I want the biaxial strain in the (001) plane at which CdSi2SnO7 (C2) has a mean nearest-neighbour distance of 1.737 Å, to within 0.001 Å. The runs are PBE calculations in VASP. I can only run the calculations at -1.5, -0.75, 0, +0.75 and +1.5 %.

I start at −1.5 %, which gives 1.729 Å. The value so far is too low. Since stretching a crystal usually moves its atoms apart, I moved to −0.75 %, which gives 1.731 Å. The linear estimate from the last two runs is about +1.50 %. Nearest setting available: +1.5 %. Result: 1.737 Å. That is within the tolerance. At +1.5 % the value is 1.737 Å, reached after three runs.